### Finding the right biaxial strain in the (0001) plane for a chosen maximum zone-centre phonon frequency without LO shift in AlGaSbAs (R3m)

At which biaxial strain in the (0001) plane does the maximum zone-centre phonon frequency without LO shift of AlGaSbAs (R3m) reach 341.38 cm⁻¹, within 0.40 cm⁻¹? Calculations with PET-OMat-S in UPET 0.3.1 can answer this. Runs were possible at a fixed set of settings only. These were -2, -1, 0, +1 and +2 %.

We start at 0 %. The result is 345.57 cm⁻¹.

The result is above the target. We need a second point to learn the direction. At -1 %, we get 347.69 cm⁻¹.

Fitting a straight line to the last two runs gives about +2.0 %. So the next run is at +2 %. It gives 341.30 cm⁻¹.

The value is within the tolerance. No further runs are needed.